**Strain along the line at right angles to a shortest lattice vector under uniaxial stress and the band gap of SnO2 (single layer)**

The aim was to find the strain along the line at right angles to a shortest lattice vector under uniaxial stress at which the band gap of SnO2 (single layer) reached 2.490 eV, within 0.010 eV. Each run was a PBE calculation in VASP 6.6.1. Runs were possible only at -1, 0, +1 and +2 %.

The search began at 0 %, which gave 2.603 eV. The value was above the target. With only one run the direction was unknown, so a second run followed at +2 %, giving 2.463 eV. The runs at 0 % and +2 % bracketed the target. A run at +1 %, between the two, gave 2.534 eV. No setting met the target. The target of 2.490 eV lay between the results for the neighbouring settings +1 % and +2 %, but neither result was within the tolerance. The closest was +2 %, with 2.463 eV. A straight line between the two results reaches the target at about +1.6 %.